For BaO (rock salt), the question is which pressure gives a lattice parameter a of 5.4445 Å, within 0.0070 Å. Calculations with PET-OMAD-S, run in UPET, are used to answer it. Calculations are available only at the following settings: 0, 1.5, 3 and 6 GPa.

We begin at 0 GPa, where the calculation gives 5.5102 Å. The value so far is too high. Since pressure usually shortens the lattice parameters, the next setting to try is 3 GPa, which gives 5.4400 Å. The value is within the tolerance, which completes the search after two runs. If one interpolates between the calculated points, 5.4445 Å itself would be reached near 2.81 GPa.